LiAlGe (half-Heusler): finding the right share of Ge replaced by Si for a target linear thermal expansion coefficient at 300 K

So for LiAlGe (half-Heusler), we're looking for the share of Ge replaced by Si where the linear thermal expansion coefficient at 300 K comes out at 12.76 ×10⁻⁶/K, within 0.10 ×10⁻⁶/K. The runs are PBEsol, done in Quantum ESPRESSO. Runs are possible at 0, 25, 50, 75 and 100 %. That's the full list.

At 100 %, the result is 11.39 ×10⁻⁶/K. That's our starting point. The first run used the extreme setting. Its value came out too low. That leaves one direction. We try 50 % and get 12.38 ×10⁻⁶/K. Put a straight line through those two points. The target sits at roughly 31 %. We run 25 %, the nearest setting, and get 12.82 ×10⁻⁶/K. 12.82 ×10⁻⁶/K at 25 %. That's close enough to 12.76 ×10⁻⁶/K, and we stop after three runs.